Which of 12 films that contain germanium has a work function of 3.621 eV within 0.050 eV? To answer this, candidates were calculated one after another using PBEsol as implemented in GPAW 26.7.0.

Each candidate's mean nearest-neighbour distance is already known from earlier calculations, and the values are tabulated as follows.

```
candidate       crystal structure                    film  mean nearest-neighbour distance (Å)
Ni3SiGe2(001)                   –  9 Å, Si at the surface                                 2.29
Ta3Si2Ge4(001)                 C2                  13.4 Å                                 2.59
YCu2Ge2(100)               I4/mmm                   8.0 Å                                 2.51
NiRuGe2(100)                 P2_1                   9.4 Å                                 2.41
Ca2GeSn(010)                 Amm2                   9.3 Å                                 2.87
Fe3Ge(0001)              P6_3/mmc                   6.2 Å                                 2.49
CaSiGe(11-20)                 R3m                   5.8 Å                                 2.62
GeO2(001)                I4_1/amd                   4.6 Å                                 1.91
TiSiGe(001)                  P2/c                   6.3 Å                                 2.46
RhGe(001)                    Pnma                  12.9 Å                                 2.45
Ge7C(11-20)                  P3m1                   5.7 Å                                 2.27
NbWSi2Ge2(010)                 Cm                   9.8 Å                                 2.60
```

Among films that contain germanium, a larger mean nearest-neighbour distance has in earlier results mostly gone with a smaller work function. The selection of candidates was guided accordingly.

The first calculation, for Ca2GeSn(010), yields a work function of 3.489 eV. As the result falls short of the target, we turned to CaSiGe(11-20), whose mean nearest-neighbour distance is smaller (2.62 Å). The calculated value is 3.610 eV. This crystal is therefore the one sought, and the search ends here.